## Searching among crystals that contain cobalt for a chosen mean nearest-neighbour distance

We now ask which of 9 crystals that contain cobalt has a mean nearest-neighbour distance of 2.42 Å, within 0.01 Å. The mean nearest-neighbour distance is calculated with PET-OMat-S in UPET, one candidate at a time. For every candidate the mean atomic mass is known in advance, as listed below.

| candidate | structure | mean atomic mass (u) |
|---|---|---|
| V3Fe3Co2 | P-4m2 | 54.78 |
| Co3RhRu2 | P3m1 | 80.31 |
| CoCu4 | I4/m | 62.62 |
| CoPd | C2/m | 82.68 |
| Co5Si3Ge2 | P4/mmm | 52.42 |
| CoNiPt2 | Pmmm | 126.95 |
| Mn2CoPd | P4/mmm | 68.81 |
| MnFe2CoNi8 | P4/mmm | 57.93 |
| CoNiPd2O4 | C2/m | 49.31 |

For crystals that contain cobalt, earlier results suggest a simple trend: the mean atomic mass and the mean nearest-neighbour distance tend to rise together, so a higher mean atomic mass mostly means a larger mean nearest-neighbour distance. We let this trend guide the search. The first candidate is CoNiPt2, and its mean nearest-neighbour distance comes out as 2.65 Å. Since the value is too high, the next candidate should have a lower mean atomic mass. We take Co3RhRu2, with 80.31 u, which gives 2.54 Å. We are above the target, and a crystal with a lower mean atomic mass comes next: Mn2CoPd, at 68.81 u. Its result is 2.56 Å. With Mn2CoPd, the value moved away from the target rather than towards it. The mean atomic mass alone does not settle the question, so the search continues. We are above the target, and a crystal with a lower mean atomic mass comes next: Co5Si3Ge2, at 52.42 u. Its result is 2.42 Å. Since this falls within the tolerance, this crystal is the answer, found after four runs.